## Biaxial strain in the (0001) plane required for a specified density in WMoSe2S2 (P3m1)

For WMoSe2S2 (P3m1), the biaxial strain in the (0001) plane is varied until the density equals 7.411 g/cm³ within 0.010 g/cm³. Each run is a PBE+D3(BJ) calculation in GPAW. Calculations can be carried out for -0.75, 0, +0.75 and +1.5 % only, and at no other setting.

Starting at 0 %, the calculation gives 7.503 g/cm³. The current value is too high. Since stretching a crystal usually lowers its density, the next run uses +0.75 %. It gives 7.412 g/cm³. This satisfies the tolerance, so no further runs are needed. Total: two runs.